This page records a search among 14 crystals of space group Pm-3m that contain nitrogen for a volume per atom of 12.99 Å³, within 0.60 Å³. Each candidate is calculated in turn with PBE in the unnamed plane-wave code.

The mean atomic mass is already known for each candidate and is listed below.

| candidate | mean atomic mass (u) |
|---|---|
| W3N4 | 87 |
| HfAl3N | 55 |
| ScTi3N3 | 33 |
| AlN | 20 |
| Hf3TiN3 | 89 |
| TaAl3N4 | 40 |
| HfB3N | 45 |
| Mg3TiN3 | 23 |
| Hf3AlN4 | 77 |
| VAl3N4 | 23 |
| AlCu3N4 | 34 |
| NbAl3N4 | 29 |
| Zn3PbN | 83 |
| Y4N | 74 |

Earlier results for crystals of space group Pm-3m that contain nitrogen show that those with a higher mean atomic mass mostly have a larger volume per atom. This was used to guide the choice of candidates.

W3N4 is calculated first, and its volume per atom comes out as 10.70 Å³.

With the result below the target, Hf3TiN3 is calculated next, as its mean atomic mass of 89 u is higher. This yields 12.79 Å³.

The search is complete at this point. The crystal sought is this one, found after two runs.